One candidate at a time, the substitution energy of 9 point defects in crystals that contain gallium is calculated with PBE in VASP until one comes to 0.876 eV, within 0.100 eV.

The change in volume per atom of each candidate is known from previous calculations:

| candidate | crystal structure | defect | change in volume (%) |
|---|---|---|---|
| GaInN2 | P3m1 | P-doped, cell of 36 atoms | 3.4 |
| Al5GaN6 | P31m | Pb-doped, cell of 36 atoms | 4.1 |
| AlGa3O6 | R3 | Si-doped, cell of 40 atoms | 1.0 |
| GaAlAs2 | R3m | Zn-doped, cell of 28 atoms | −0.2 |
| GaAlSb2 | P-4m2 | Zn-doped, cell of 32 atoms | −0.4 |
| GaIn2As2P | Imm2 | Ti-doped, cell of 30 atoms | −1.1 |
| LuAl2GaO6 | R3 | Cd-doped, cell of 40 atoms | 2.9 |
| MgAlGaO4 | R3m | Si-doped, cell of 28 atoms | 4.5 |
| ScAlGa2O6 | R3 | Mg-doped, cell of 40 atoms | 0.4 |

Among point defects in crystals that contain gallium, a larger change in volume per atom mostly goes with a higher substitution energy, according to earlier results. The search uses this. Starting with Si-doped MgAlGaO4 gives a substitution energy of 3.075 eV. This is too high, so the next candidate has a smaller change in volume per atom: Cd-doped LuAl2GaO6, with 2.9 %. It gives 3.656 eV. Contrary to the rule of thumb, Cd-doped LuAl2GaO6 is further from the target than the previous candidate. The change in volume per atom is not the only factor. To bring the value down, Zn-doped GaAlAs2 is taken next, with a smaller change in volume per atom of −0.2 %. It gives 0.838 eV. This is the crystal sought, and the search ends.